**Finding the pressure that gives Au (fcc) its wanted shortest interatomic distance**

For Au (fcc), we search for the pressure that brings the shortest interatomic distance to 2.886 Å, within 0.007 Å. Each run uses r2SCAN in the unnamed plane-wave code. Only the settings -2, -1, 0, 0.9, 4.5, 9, 15, 22.5 and 30 GPa are available for a run, and the search stays within them.

We start at −1 GPa and obtain 2.923 Å. At this point the value is too high. The next run uses 0 GPa, because pressure usually brings the atoms closer together, and it gives 2.916 Å. A straight line through the last two runs reaches the target at about 4.29 GPa. The nearest available setting is 4.5 GPa, and it gives 2.890 Å. This lies within the tolerance, so the search stops after three runs.